Tuning the density of Y2Ga3InN6 (P31m) by biaxial strain in the (0001) plane

The aim was to find the biaxial strain in the (0001) plane at which the density of Y2Ga3InN6 (P31m) reached 5.73 g/cm³, within 0.01 g/cm³. This was done with PBEsol calculations in VASP. Runs could be performed only at -3, -2, -1 and 0 %.

The search began at -2 %, which gave 5.86 g/cm³.

At this stage the result was too high. It is known that stretching a crystal usually lowers its density, so the search moved to 0 %. There the value was 5.73 g/cm³.

The result lay within the tolerance of the target, so the search for 5.73 g/cm³ was complete after two runs.